Calculations with GFN1-xTB in tblite are used to track down the pressure at which the lattice parameter a of SiGe (P3m1) comes to 3.9980 Å, allowing a margin of 0.0030 Å. Because runs can only be performed at 0, 1, 2, 3 and 4 GPa, the question comes down to choosing among these settings.

A first calculation at 0 GPa yields 4.0206 Å. It is known that pressure usually shortens the lattice parameters. Since the value found so far is too high, the search shifts accordingly to 2 GPa, where the result is 3.9885 Å. A straight line through the last two runs reaches the target at about 1.4 GPa. The nearest available setting is 1 GPa, which gives 4.0040 Å. The search closes without a match. The target of 3.9980 Å lies between the results for 1 GPa and 2 GPa, two adjacent settings, but both miss by more than the tolerance allows. Of the pair, 1 GPa comes nearest with 4.0040 Å. Interpolating linearly between them puts the target at about 1.4 GPa.